At which biaxial strain in the (001) plane does the volume per atom of In6TeSe4S (Cm) reach 27.079 Å³, to within 0.006 Å³? Calculations with SevenNet-l3i5+D3(BJ) in SevenNet are used to find out. Calculations can be run only at the following settings: -3.6, -2.4, -1.2 and 0 %.

At 0 %, the starting point, the result is 27.031 Å³. With the first run already at an end of the range and its value too low, there was just one direction left to go. Moving that way to -1.2 % gave 27.061 Å³. Drawing a straight line through the last two results, we expect the target at about -1.9 %. The nearest setting we can use is -2.4 %. It gives 27.076 Å³. The result falls within the tolerance, so no further runs are needed. In all, three runs were made.